Crystals with the wurtzite structure with a given effective hole mass

The effective hole mass of 8 crystals with the wurtzite structure is calculated one by one with PBE+D3(BJ) in GPAW until one comes to 0.19 mₑ within 0.01 mₑ. The following values of band gap come from earlier calculations on the candidates.

<table>
<tr><th>candidate</th><th>band gap (eV)</th></tr>
<tr><td>MgO</td><td>3.52</td></tr>
<tr><td>GaN</td><td>1.72</td></tr>
<tr><td>MgTe</td><td>2.60</td></tr>
<tr><td>GaP</td><td>1.36</td></tr>
<tr><td>CdSe</td><td>0.63</td></tr>
<tr><td>GaAs</td><td>0.39</td></tr>
<tr><td>ZnO</td><td>0.77</td></tr>
<tr><td>CdTe</td><td>0.79</td></tr>
</table>

The candidates are crystals with the wurtzite structure. Earlier results for crystals with the wurtzite structure indicate that a larger band gap mostly comes with a larger effective hole mass, and this guides which candidate is tried.

A first calculation for ZnO yields 0.43 mₑ. The next candidate, GaAs, has a smaller band gap of 0.39 eV and gives 0.07 mₑ. Linear estimate: a band gap of about 0.52 eV. The nearest remaining candidate, CdSe (0.63 eV), gives 0.19 mₑ. The value lies within the tolerance, so this crystal is the answer to the search.